# Pressure as a route to a target lattice parameter c in KYSn2O6 (Amm2)

Which pressure gives KYSn2O6 (Amm2) a lattice parameter c of 5.6951 Å, within 0.0060 Å, is determined here by calculations with MACE-MPA-0 in MACE. Runs could be performed at 0, 2.5, 5 and 7.5 GPa and at no other settings.

To begin with, a run at 0 GPa gives 5.8166 Å. The value so far was too high. Since pressure usually shortens the lattice parameters, the next run moved to 2.5 GPa, which gave 5.7705 Å.

A straight line through the last two runs reaches the target at about 6.6 GPa. The nearest available setting is 7.5 GPa, which gives 5.6919 Å. The result falls within the tolerance, which concluded the search.